The question here is at which share of Al replaced by In the volume per atom of Al6SbAs3P2 (Cm) reaches 28.6 Å³, within 0.3 Å³. We answer it with PET-MAD-S 1.6 calculations in UPET. Only a fixed set of settings is available for runs, namely 0, 16.7, 66.7, 83.3 and 100 %.

The first run, at 66.7 %, gives 26.5 Å³. That falls short of the target. To see which way to go we need a second run, at 0 %, and it gives 23.1 Å³. Wrong direction. We go to the other side instead, at 83.3 %, and get 27.5 Å³. We are closer but not yet there, so the next run goes further, to 100 %. It gives 28.5 Å³. That lands within the tolerance, so we are done after four runs.